Target: volume per atom of Zn2CuAg (P4/mmm) at 14.654 Å³ ± 0.008 Å³. Variable: strain along [110] under uniaxial stress. Method MACE-MPA-0, program MACE. Runs are available only at 0, +1.5, +3 and +4.5 %.

The first calculation, at 0 %, gives 14.554 Å³. Because stretching a crystal usually gives it more volume, a value that is too low calls for a step toward +1.5 %. Run at +1.5 %: 14.596 Å³. Estimate by straight line: +3.6 %. Next run at +3 %: 14.649 Å³. This is within the tolerance around the target of 14.654 Å³, so the search ends here after three runs.